We look for a band gap of 2.520 eV, within 0.200 eV, among 10 crystals of space group R3. Each candidate is calculated in turn with r2SCAN in VASP. All structures used here come from an earlier relaxation with PBE.

Each candidate's mean atomic mass is known beforehand:

```
candidate  mean atomic mass (u)
Ru4Si3Ge                     70
Cr2InBiO6                    52
LaYAlGaO6                    42
Co3IrSi4                     60
Mg2HfGeO6                    40
Mg2ZrGeO6                    31
Sc2SnPbO6                    51
Pd4Te3S5                     81
HfMn2SnO6                    50
Mg2TiGeO6                    27
```

Earlier results for crystals of space group R3 show that those with a higher mean atomic mass mostly have a smaller band gap. This guides the choice of the next candidate.

We start with Cr2InBiO6. Its band gap comes out as 1.468 eV. Below the target. Next is LaYAlGaO6, with a mean atomic mass of 42 u, which is lower. The calculation gives 5.309 eV. A linear estimate through the last two points gives a mean atomic mass of about 49 u. The remaining crystal closest to that is HfMn2SnO6, at 50 u. It comes out at 1.878 eV. No crystal was found. Over three runs, the results narrowed the expected mean atomic mass to the range from 42 u to 50 u, and the rule used for the search points to the same range. None of the remaining candidates has a mean atomic mass there. HfMn2SnO6 came closest, with 1.878 eV.